**Films with (111) faces that contain iron screened by net spin moment per atom**

This search looked for a crystal among 9 films with (111) faces that contain iron whose net spin moment per atom came to 1.85 μB within 0.06 μB, calculating each candidate in turn with PBE in Quantum ESPRESSO 7.5.

Values of the density of states near the Fermi level, taken from earlier calculations, were available for all candidates and are listed below.

\begin{tabular}{lrrr}
\hline
candidate & crystal structure & film & DOS within 0.2 eV of the Fermi level (states/eV per atom) \\
\hline
GaFe3(111) & Cu3Au type & 6.3 Å & 1.07 \\
Fe3Ni3Pt2(111) & – & 9 Å, Ni at the surface & 0.98 \\
FeNi3(111) & Cu3Au type & 10.2 Å & 0.83 \\
FePd3(111) & Cu3Au type & 9.0 Å & 0.82 \\
FeSi2(111) & fluorite & 15.6 Å & 0.87 \\
Fe2Co3Ni3(111) & – & 8 Å, Co at the surface & 0.97 \\
FeW3(111) & – & 7 Å, Fe at the surface & 0.93 \\
Fe3Pt(111) & – & 9 Å, Fe at the surface & 1.20 \\
Fe2Ag(111) & – & 7 Å, Fe at the surface & 1.65 \\
\hline
\end{tabular}

For films with (111) faces that contain iron, earlier results showed that the net spin moment per atom was mostly larger where the density of states near the Fermi level was higher. The search made use of this.

First, Fe3Pt(111) was calculated, giving 2.22 μB. The result exceeded the target, and GaFe3(111), whose density of states near the Fermi level was 1.07 states/eV per atom, was chosen for its lower density of states near the Fermi level. It gave 1.87 μB. The result matched the target of 1.85 μB within the tolerance, so this crystal was the one sought.